### A search among crystals that contain titanium for a given formation energy

Calculations with PBE in Quantum ESPRESSO are made one candidate at a time to find which of 11 crystals that contain titanium has a formation energy of -0.486 eV/atom, within 0.090 eV/atom.

The candidates and their known mean atomic mass are as follows.

```
candidate,mean atomic mass (u)
TiGe3O8 (C2/m),32.8
TiPbSb2 (R3m),124.6
Ti3MoN2 (Pc),44.6
ZrTiPb2O6 (Amm2),64.9
Hf2TiCN2 (P3m1),74.1
Ti2NiIrSi2 (P2_1/m),67.1
Ti2Tl2AsPSe10 (Cm),87.5
TiMn2BiO6 (R3),46.3
Ti4Cr2CN (P-3m1),40.2
SrCaTi2O6 (Cmcm),31.9
TiAlInCu (P4mm),63.3
```

Earlier results for crystals that contain titanium show that a higher mean atomic mass mostly comes with a higher formation energy. This trend guides the choice of candidates.

Candidate 1 is Hf2TiCN2, and the result is -1.492 eV/atom. The result is too low. The next candidate, Ti2Tl2AsPSe10, has a higher mean atomic mass (87.5 u) and gives -0.538 eV/atom. The search ends here, since this crystal meets the target within the tolerance.